The aim is a mean nearest-neighbour distance of 1.930 Å for InAlN2 (R3m), within 0.001 Å, and the thickness of a film with (11-20) faces needed for it is determined by calculation (PBE, Quantum ESPRESSO). The choice of setting is confined to 5, 6.7, 8.3 and 10 Å, as runs cannot be performed anywhere else.

A first run was made at 5 Å, giving 1.910 Å. The first run was made at an end of the available range, and the value obtained was too low. Only settings on one side therefore remain, and 8.3 Å is used next. A value of 1.930 Å is obtained. This agrees with the target of 1.930 Å within the tolerance. The search is therefore completed, after two runs.